Search for the biaxial strain in the (111) plane that gives SiC (zinc blende) the wanted minimum optical phonon frequency

The aim is to find the biaxial strain in the (111) plane at which SiC (zinc blende) has a minimum optical phonon frequency of 793 cm⁻¹ (within 3 cm⁻¹), using PBEsol calculations carried out with VASP. Only the settings -2, -1, +1 and +2 % were accessible in the calculations.

The first run, at -2 %, gives 803 cm⁻¹. At the outermost setting the value already exceeded the target, which leaves settings on one side only. Of these, -1 % is run next, with a result of 794 cm⁻¹. Since this is within the tolerance, no further runs are needed, and the search is complete after two runs.